Finding the pressure that gives PbZrO3 (cubic perovskite) a target volume per atom

At which pressure does the volume per atom of PbZrO3 (cubic perovskite) come to 13.63 Å³, within 0.04 Å³? Calculations with PBEsol in CP2K 2026.2 answer this. No values are stored for settings other than 0, 4, 8 and 12 GPa.

A first calculation at 0 GPa yields 14.51 Å³. It is known that pressure lowers the volume per atom. With the current value too high, the next setting is 4 GPa, and it gives 14.18 Å³. Following a straight line through the last two points, the target should be reached near 10.7 GPa. At 12 GPa, the closest available setting, the result is 13.62 Å³. Since this lies within the tolerance of the target, no further runs are needed.